Finding the shear strain between [11-20] and [1-100] at which LuSiO (R-3m) reaches a target band gap

Target: a band gap of 0.770 eV for LuSiO (R-3m), with a tolerance of 0.006 eV. We vary the shear strain between [11-20] and [1-100] and calculate each case with r2SCAN-L in VASP. Before these calculations, the structures had been relaxed with HSE06. The available runs are at 0, +1.12, +2.25 and +3.38 % only.

The first calculation is at 0 %, and it gives 0.883 eV. The first run used an end of the available range and gave a value above the target. Only settings on one side remain, so +1.12 % is run next. It gives 0.877 eV. That step went the right way but not far enough, so we go on to +3.38 %. It gives 0.768 eV. That is within the tolerance, so the search stops here. An interpolation between the runs puts the exact target, 0.770 eV, near +3.34 %.